Here the mean nearest-neighbour distance of AlSb (zinc blende) should come out at 2.6640 Å, within 0.0007 Å. The unknown is the strain along [110] under uniaxial stress. We search for it with r2SCAN+rVV10 runs in VASP 6.6.1. Calculations can be run at -1.6, -0.8, 0, +0.8 and +1.6 %, and at no other setting.

We start at 0 %. The result is 2.6705 Å. The result so far is too high. Physics gives a guide here: stretching a crystal usually moves its atoms apart. Following it, we choose -1.6 % and obtain 2.6582 Å. On a straight line through the last two results, the target lies at about -0.85 %. At -0.8 %, the nearest available setting, we get 2.6643 Å. That is close enough to 2.6640 Å. The search stops after three runs.